Among 12 crystals that contain lithium, we look for one with a density of 2.9 g/cm³, within 0.1 g/cm³, calculating each candidate separately with PBE in GPAW.

For every candidate, the mean atomic mass is known in advance and given below.

```
candidate      structure  mean atomic mass (u)
NaLiGe2               C2                 43.80
Li9Si4          P6_3/mmc                 13.45
LiIr6P4            P-6m2                116.74
LiAgS       half-Heusler                 48.96
CaLiAlF6            P312                 20.89
Li2HCl            P4/mbm                 12.58
LiCu3Ru2S6          C2/m                 49.34
LiI             wurtzite                 66.92
LiMn           CsCl type                 30.94
NaLiNbSbS6            R3                 43.70
NaLiNb2O6             R3                 31.17
NaLiMn2S4           Pmm2                 33.51
```

Earlier results for crystals that contain lithium show that those with a higher mean atomic mass mostly have a higher density. This guides the choice of candidates.

Calculating LiAgS first gives a density of 4.5 g/cm³. To bring the value down, the search moves to a lower mean atomic mass. With 33.51 u, NaLiMn2S4 is chosen, and it gives 3.2 g/cm³. Next comes LiMn, whose mean atomic mass of 30.94 u is closest to the linear estimate of 29.94 u. Its result is 3.5 g/cm³. Against expectation, LiMn gives a value further from the target, so the mean atomic mass is only part of the picture. The search continues. To bring the value down, the search moves to a lower mean atomic mass. With 20.89 u, CaLiAlF6 is chosen, and it gives 2.9 g/cm³. With this result, the search has found its crystal after four runs.